Target: a volume per atom of 28.921 Å³ for Bi2TeSeS (R3m), within 0.030 Å³. The setting varied is biaxial strain in the (0001) plane, and each run uses PBE+D3(BJ) in VASP. The available settings are limited to -1, -0.5, 0, +0.5 and +1 %.

The search starts at 0 %, which gives 28.797 Å³.

With the result too low and given that stretching a crystal usually gives it more volume, the search moves to +1 %: 29.037 Å³.

Drawing a straight line through the last two results gives about +0.52 %, so the next run is at +0.5 %, the nearest setting. It gives 28.918 Å³.

That meets the target of 28.921 Å³ within the tolerance, and the search stops after three runs.